Calculations with r2SCAN+rVV10 in VASP, made for one candidate at a time, are used to identify which of 13 sheets that contain tellurium has a work function of 5.011 eV, within 0.030 eV.

Each candidate's mean nearest-neighbour distance, from earlier calculations, appears in the table below.

| candidate | form | mean nearest-neighbour distance (Å) |
|---|---|---|
| SnTeSe | single layer | 2.812 |
| NbWTe4 | single layer | 2.740 |
| In2GeTe4 | 2 layers | 2.905 |
| NbTe2 | single layer | 2.812 |
| ZrMoTe2Se2 | 2 layers | 2.664 |
| ReTeSe | single layer | 2.587 |
| HfTaTe4 | 2 layers | 2.822 |
| WTeSe | single layer | 2.610 |
| Ti2Te2C | 2 layers | 2.380 |
| HfTaTe2S2 | single layer | 2.597 |
| HfTeSe | single layer | 2.738 |
| GeTeSe | single layer | 2.652 |
| TaTe2 | single layer | 2.801 |

Guided by earlier results for sheets that contain tellurium, in which a larger mean nearest-neighbour distance mostly came with a larger work function, the search picks its candidates accordingly.

The search starts with SnTeSe, whose work function is found to be 5.599 eV.

The value is above the target. Moving to a smaller mean nearest-neighbour distance, the search turns to HfTaTe2S2 (2.597 Å), which gives 4.678 eV.

Joining the last two results by a straight line gives a mean nearest-neighbour distance of roughly 2.675 Å for the target. With a mean nearest-neighbour distance of 2.664 Å, ZrMoTe2Se2 is the closest of those left, and its result is 5.016 eV.

That crystal meets the target of 5.011 eV, and the search stops here.